Our goal here: a minimum optical phonon frequency of 112.4 cm⁻¹ for Cu (hcp), within 0.6 cm⁻¹, by choosing the right biaxial strain in the (0001) plane. All runs are done with PBEsol in VASP 6.6.1. The available settings are 0, +1.5, +3 and +4.5 %. Nothing in between can be computed.

Starting at +1.5 %, we obtain 118.1 cm⁻¹.

Since the value is too high and one run gives no direction, we try +4.5 % next, which gives 124.7 cm⁻¹.

Drawing a straight line through the last two results, the target lies near -1.1 %. The nearest available setting, 0 %, gives 112.1 cm⁻¹.

That falls within the tolerance, so the search is finished.